Identifying which of the crystals that contain silicon meets a set density

This search looked for a crystal among 13 crystals that contain silicon whose density was 8.7 g/cm³ to within 0.2 g/cm³. Each candidate was calculated separately with PBE in CP2K 2026.2. Each candidate is listed below with its mean atomic mass, which was known before the search.

```
candidate          mean atomic mass (u)
Si3GeC2 (I-4m2)                      30
ZrSiGe2 (P3m1)                       66
Si9Sn7 (P3m1)                        68
Si4SnPbC4 (Imm2)                     49
ScGaSi2O7 (C2)                       26
Si2SnO6 (C2)                         30
SiGe2PbSe5 (Cm)                      86
Ta2Si3Ge (F222)                      86
ScTaSi2O8 (I-4m2)                    34
Si3Ge2SnC2 (Cm)                      47
Ni3PdPt2Si2 (Pm)                     91
ZrTaSiGe (Pmm2)                      93
Si3Sn2Pb2C3 (R3m)                    77
```

Earlier results for crystals that contain silicon showed that those with a higher mean atomic mass mostly had a higher density. This guided the choice of candidates.

The first candidate was ScTaSi2O8, with a density of 5.4 g/cm³. To bring the value up toward the target, Si9Sn7 was taken next for its higher mean atomic mass of 68 u. The result was 4.3 g/cm³. Against the rule of thumb, the value for Si9Sn7 lay further from the target, so mean atomic mass was not all that counted. More candidates followed. Being too low, the value called for a crystal with a higher mean atomic mass. ZrTaSiGe, at 93 u, was chosen and gave 8.7 g/cm³. This crystal was within the tolerance of the target, and the search ended after three runs.